Looking for the strain along [110] under uniaxial stress that gives ZrNbN2 (P4/mmm) a maximum zone-centre phonon frequency without LO shift of 469.67 cm⁻¹ (within 4.00 cm⁻¹). Using PET-OMat-S in UPET 0.3.1. We can compute at -3, -2, -1 and 0 % and at no other settings.

At -2 % the value is 525.58 cm⁻¹.

Value too high so far. Direction unknown, so tried -3 %. Got 556.25 cm⁻¹.

A line through the last two points hits the target near -0.2 %. Closest option is 0 %. Got 468.18 cm⁻¹.

That is within the tolerance. We stop here.